## GaSe (P6_3/mmc): reaching a target volume per atom by varying the biaxial strain in the (0001) plane

Search for GaSe (P6_3/mmc): at what biaxial strain in the (0001) plane is the volume per atom equal to 24.9 Å³, within 0.1 Å³? Each run is a PBE+D3(BJ) calculation in GPAW. Runs are available only at 0, +0.8, +1.6 and +2.4 %.

First run: +2.4 %, giving 25.5 Å³. The value is too high, and stretching a crystal usually gives it more volume. So +1.6 % comes next. It gives 25.2 Å³.

A straight line through the two latest runs meets the target at about +0.80 %. At +0.8 %, the nearest setting, the run gives 24.9 Å³. This meets the target of 24.9 Å³. No further runs.